One at a time, 12 crystals of space group R-3m are calculated with MACE-MPA-0 in MACE until one shows a density of 5.16 g/cm³, within 0.20 g/cm³.

The table below lists the mean atomic mass, already known, for each candidate.

| candidate | mean atomic mass (u) |
|---|---|
| Na4BiSb3Se8 | 81 |
| CsLi6BiO6 | 34 |
| Al5In2 | 52 |
| In4AsP3 | 78 |
| Al2NiB6 | 20 |
| Zr2HfTi2O10 | 41 |
| Ni3Sn2S2 | 68 |
| Mg5Cd2O7 | 33 |
| TaAgN2 | 79 |
| HfSnO4 | 60 |
| Al4Ge | 36 |
| ZrTi3N4 | 36 |

Among crystals of space group R-3m, a higher mean atomic mass has mostly gone with a higher density in earlier results, and this guides the search.

1. First comes HfSnO4, with a density of 9.05 g/cm³.
2. That is too high, so a crystal with a lower mean atomic mass comes next: Al2NiB6, whose mean atomic mass is 20 u. It gives 3.98 g/cm³.
3. By a linear estimate from the last two results, the target corresponds to a mean atomic mass of about 29 u. The closest remaining candidate, Mg5Cd2O7 at 33 u, gives 5.06 g/cm³.

Since this is within the tolerance of the target value, this crystal is the one that was looked for, found after three runs.